Which of 9 films with (010) faces that contain chlorine reaches a surface energy of 0.25 J/m², within 0.01 J/m²? To answer this, I computed the surface energy of one candidate at a time with PBEsol in the unnamed code. The following table gives the previously calculated mean nearest-neighbour distance for each candidate.

| candidate | crystal structure | film | mean nearest-neighbour distance (Å) |
|---|---|---|---|
| LiAuAsCl(010) | Pmmn | 11.9 Å | 2.46 |
| CsCrCl3(010) | C2/m | 10.7 Å | 2.58 |
| Cs3Rb3IBr2Cl3(010) | Cmm2 | 8.7 Å | 3.46 |
| KNa2Cl3(010) | Immm | 11.8 Å | 2.84 |
| NaLi2Sc3N3Cl3(010) | Cm | 10.0 Å | 2.17 |
| Na2Ag3Cl5(010) | C2/m | 3.9 Å | 2.47 |
| Na3Ag2Cl5(010) | Immm | 5.5 Å | 2.70 |
| KClO3(010) | P2_1/m | 14.0 Å | 1.74 |
| Na2MnCl4(010) | Pbam | 11.8 Å | 2.54 |

I chose candidates using a trend seen in earlier results for films with (010) faces that contain chlorine: those with a larger mean nearest-neighbour distance mostly have a lower surface energy.

My first calculation was for Na3Ag2Cl5(010), giving 0.16 J/m². Since the result is below the target, the next candidate was CsCrCl3(010), with a smaller mean nearest-neighbour distance of 2.58 Å. This gave 0.16 J/m². That is too low. Moving to a smaller mean nearest-neighbour distance, I calculated LiAuAsCl(010), whose mean nearest-neighbour distance is 2.46 Å, and found 0.49 J/m². Drawing a straight line through the two most recent points, I expect the target at a mean nearest-neighbour distance of roughly 2.55 Å. I therefore calculated Na2MnCl4(010), whose mean nearest-neighbour distance of 2.54 Å is the closest left, and obtained 0.26 J/m². The crystal thus meets the criterion, and the search was complete after four runs.